Out of 12 crystals of space group Immm, which one comes to a formation energy of -0.649 eV/atom, within 0.100 eV/atom? We check the candidates one after another with PBEsol in VASP.

Earlier calculations already give the mean nearest-neighbour distance of each candidate, as listed below.

```
candidate	mean nearest-neighbour distance (Å)
W3SnO8	1.9978
Ca2Cu3O5	2.0242
Ni3Ru2Si10	2.3378
EuZnSn	2.8196
GePb3O8	2.0104
Ta4VC5	2.1752
SiGe2SnO8	1.8508
Mg3ZnF8	1.9919
Lu2TaNbO8	2.0102
Ti4VN5	2.0802
ZrMo2N3	2.1499
ZrTi4N5	2.1095
```

Past results for crystals of space group Immm point the way, since a larger mean nearest-neighbour distance in these crystals has mostly come with a higher formation energy.

The first candidate is ZrMo2N3, with a formation energy of -0.848 eV/atom.

The result is below the target, so we turn to a crystal with a larger mean nearest-neighbour distance, namely Ni3Ru2Si10 (2.3378 Å), which gives -0.457 eV/atom.

On a straight line through the last two results, the target falls at a mean nearest-neighbour distance of about 2.2455 Å. So we try Ta4VC5, the closest one left at 2.1752 Å, and get -0.616 eV/atom.

So Ta4VC5, with -0.616 eV/atom, is a crystal that meets the target. It took three runs.